This part looks for the pressure that gives WMoTe4 (Cm) a density of 9.264 g/cm³, within 0.030 g/cm³. All runs use LDA in SIESTA. We can only run the calculation at 0, 1, 2, 3 and 4 GPa.

To begin with, we calculate at 0 GPa and get 8.926 g/cm³. So far the result is too low. We know that pressure raises the density, and that points the search toward 2 GPa. The run with 2 GPa gave 9.272 g/cm³. This meets the target of 9.264 g/cm³ within the tolerance, so no further runs are needed.